**Screening of crystals that contain lead for a chosen elastic constant C13**

One at a time, 11 crystals that contain lead are calculated with MACE-MPA-0 in MACE until one gives an elastic constant C13 of 46.02 GPa within 3.00 GPa.

For each candidate, the mean nearest-neighbour distance from earlier calculations is shown below.

| candidate | structure | mean nearest-neighbour distance (Å) |
|---|---|---|
| PbBiSbO6 | P312 | 2.10 |
| Ba2Zr3PbO9 | P4/mmm | 2.29 |
| Si4Ge4PbC | R3m | 2.32 |
| BaGe2PbO6 | P4/mmm | 2.13 |
| LiAu2Sn2Pb | R3m | 2.80 |
| SnPb3O6 | R-3 | 2.21 |
| SrAl2PbO6 | P4/mmm | 2.07 |
| CaCu2PbSe4 | I-4 | 2.53 |
| Li2PbSb2O7 | I4/mmm | 2.07 |
| CdPbTe2 | P3m1 | 2.96 |
| CaCd2PbO4 | P4/mmm | 2.32 |

Within crystals that contain lead, previous results link a larger mean nearest-neighbour distance mostly to a lower elastic constant C13. The next candidate is chosen with this in mind.

First in line is BaGe2PbO6, with an elastic constant C13 of 125.35 GPa.

A larger mean nearest-neighbour distance is needed, and LiAu2Sn2Pb (2.80 Å) is calculated next, returning 40.11 GPa.

A smaller mean nearest-neighbour distance is needed, and CaCu2PbSe4 (2.53 Å) is calculated next, returning 39.35 GPa.

The result for CaCu2PbSe4 moved away from the target, against the rule of thumb, so mean nearest-neighbour distance is not the only factor. The search continues. Since the value is too low, Si4Ge4PbC is tried next, having a smaller mean nearest-neighbour distance of 2.32 Å. It yields -81.29 GPa.

Against expectation, Si4Ge4PbC moves the result away from the target, so more than mean nearest-neighbour distance is at work. The search proceeds. Next is SnPb3O6, whose mean nearest-neighbour distance of 2.21 Å is smaller. Its result is 46.28 GPa.

SnPb3O6 meets the target with 46.28 GPa, after five runs.